**Pressure required for a target density in BaSrSeO (P4/mmm)**

The question was at which pressure the density of BaSrSeO (P4/mmm) reached 5.08 g/cm³, within 0.04 g/cm³. It was answered with vdW-DF-C09 calculations in SIESTA. Runs were available for 0, 2, 4 and 6 GPa, and only for these.

The first run, at 6 GPa, gave 5.46 g/cm³. The result up to this point was too high, and pressure raises the density. The search accordingly moved to 2 GPa, where the value was 5.16 g/cm³.

From the last two runs, a linear estimate placed the target near 0.9 GPa. Since 0 GPa was the closest available setting, it was used, giving 4.98 g/cm³. The closest result was 5.16 g/cm³, obtained with 2 GPa. No setting fell within the tolerance: the neighbouring settings 0 GPa and 2 GPa gave results on either side of 5.08 g/cm³, and a straight line between them reached it at about 1.1 GPa.

Every run mentioned above appears in the table that follows, ordered as it was carried out.

```
pressure (GPa)  density (g/cm³)
6                          5.46
2                          5.16
0                          4.98
```